Our target is a strain normal to the plane of −0.95 % for SrCaTiMnO6 (Pmmm), within 0.10 %. We vary the biaxial strain in the (001) plane and calculate each setting with PBEsol in Quantum ESPRESSO. Here the calculation accepts only a few settings, namely -1.5, -0.75, +0.75 and +1.5 %.

We start with +0.75 % and obtain −0.49 %. So far the result is too high. We know that a crystal that is stretched in a plane usually gets thinner across it. This points us to +1.5 %, and the run there gives −0.96 %. That value lies close enough to the target, −0.95 %, and we stop after two runs.